# Searching crystals of space group P6_3/mmc for a wanted minimum direct gap

Among 13 crystals of space group P6_3/mmc, we are looking for one whose minimum direct gap is 1.58 eV, to within 0.08 eV. Each candidate is calculated in turn with rVV10 in the unnamed plane-wave code.

Earlier calculations give us a starting point: the mean nearest-neighbour distance of each candidate, shown in the table below.

\begin{tabular}{lr}
\hline
candidate & mean nearest-neighbour distance (Å) \\
\hline
WO2 & 2.0661 \\
GaS & 2.3723 \\
MoS2 & 2.4353 \\
GaSe & 2.4956 \\
MoTe2 & 2.7651 \\
WS2 & 2.4401 \\
AlS & 2.3351 \\
SiO2 & 1.6148 \\
GaP & 2.2711 \\
InS & 2.5675 \\
MoSe2 & 2.5692 \\
WTe2 & 2.7683 \\
WSe2 & 2.5735 \\
\hline
\end{tabular}

For crystals of space group P6_3/mmc, earlier results point to an opposite trend: a larger mean nearest-neighbour distance mostly means a smaller minimum direct gap. That trend guides our choice. The first candidate is AlS, and its minimum direct gap comes out at 2.40 eV. That is too high, so next we take a crystal with a larger mean nearest-neighbour distance: InS, whose mean nearest-neighbour distance is 2.5675 Å. It gives 0.29 eV. A straight line through the last two results puts the target at a mean nearest-neighbour distance of about 2.4254 Å. Of the candidates left, MoS2 comes nearest (2.4353 Å), and it gives 1.55 eV. This is the crystal we were looking for.